For Ge3SnSe4 (single layer), the question is which biaxial strain in its plane brings the mean nearest-neighbour distance to 2.555 Å, within 0.001 Å. This is answered by calculations with SevenNet-l3i5 in SevenNet. Runs are limited to -1.6, -0.8, 0, +0.8 and +1.6 %, and no intermediate settings are available.

The first run, at 0 %, gives 2.563 Å. This is too high, and a single run does not show which way to go, so a second run is made at -1.6 %. It gives 2.572 Å. Drawing a straight line through the two most recent points gives about +1.42 % for the target. The closest setting we can use is +1.6 %, and it yields 2.555 Å. With this, the target of 2.555 Å is met within the tolerance, and the search stops here.